This search asks which of 14 crystals that contain barium reaches a minimum direct gap of 5.46 eV, within 0.20 eV. The minimum direct gap is computed for a single candidate at each step, with PBEsol in Quantum ESPRESSO. Earlier calculations give the volume per atom of each candidate, listed below.

\begin{tabular}{lr}
\hline
candidate & volume per atom (Å³) \\
\hline
Ba3Nb2O8 (R-3m) & 17.1 \\
BaSc2HfO6 (I-42m) & 12.6 \\
BaSrCu4O4 (I-4m2) & 15.3 \\
Ba2CdWO6 (Fm-3m) & 14.5 \\
BaSrZrTiO6 (Pmmm) & 13.3 \\
BaPb3Se2S2 (R-3m) & 28.6 \\
Ba2InSbTe5 (Cmc2\_1) & 35.2 \\
BaCu2Se2 (I4/mmm) & 20.6 \\
BaCuSeF (P4/nmm) & 19.7 \\
BaTa2Bi2O9 (I4/mmm) & 13.5 \\
BaZnCO3F2 (P6\_3/m) & 12.4 \\
K2BaMgP2O8 (P-3m1) & 13.1 \\
Ba4Ti3O10 (Cmce) & 13.7 \\
BaGaBO3F2 (P-62c) & 12.3 \\
\hline
\end{tabular}

In earlier results for crystals that contain barium, volume per atom and minimum direct gap mostly move in opposite directions: a larger volume per atom tends to mean a smaller minimum direct gap.

First up is BaCuSeF. Its minimum direct gap is 1.31 eV. The value falls short, so we look for a smaller volume per atom. BaGaBO3F2 has 12.3 Å³ and gives 5.41 eV. That matches the target of 5.46 eV, so this is the crystal we were looking for, found after two runs.